We are looking for a crystal among 14 crystals that contain aluminium whose band gap is 2.44 eV, to within 0.20 eV. Each candidate is calculated with GLLB-SC in GPAW 26.7.0, one after the other. We did not relax the structures with the same method. They had been relaxed with HSE06 before these calculations. The mean atomic mass is already known for each candidate and is listed in the table below.

```
candidate          mean atomic mass (u)
AlWO4 (C2/m)                         46
Al3GaP4 (Amm2)                       34
Al3InP4 (Amm2)                       40
AlGa2N3 (P3m1)                       35
AlN (P4_2/mnm)                       20
AlAgS2 (P3m1)                        50
Al2O3 (R-3c)                         20
Al3BP4 (Amm2)                        27
AlAgS2 (I-42d)                       50
AlAgTe2 (I-42d)                      98
AlGa4InN6 (Cmmm)                     42
NbAlPb2O6 (Fm-3m)                    63
ScAl3N4 (Amm2)                       23
AlN (wurtzite)                       20
```

Within crystals that contain aluminium, earlier results link a higher mean atomic mass to a smaller band gap in most cases. This relation shapes the choice of candidates.

We started with Al3GaP4, which gives 2.73 eV.

Too high. We therefore moved to a higher mean atomic mass and took AlGa2N3, with 35 u. It yields 4.00 eV.

Here the rule of thumb fails. AlGa2N3 moves away from the target, so more than the mean atomic mass matters. Since the value is too high, we picked AlAgS2 (P3m1), which has a higher mean atomic mass of 50 u. The result is 3.15 eV.

A linear estimate from the two most recent results gives a mean atomic mass of about 63 u. The nearest remaining crystal is NbAlPb2O6, with 63 u, and it gives 4.39 eV.

Against the rule of thumb, NbAlPb2O6 takes us further from the target. Clearly the mean atomic mass is not the only factor. Since the value is too high, we picked AlAgTe2, which has a higher mean atomic mass of 98 u. The result is 2.29 eV.

This crystal is the one we were looking for, so the search stops here.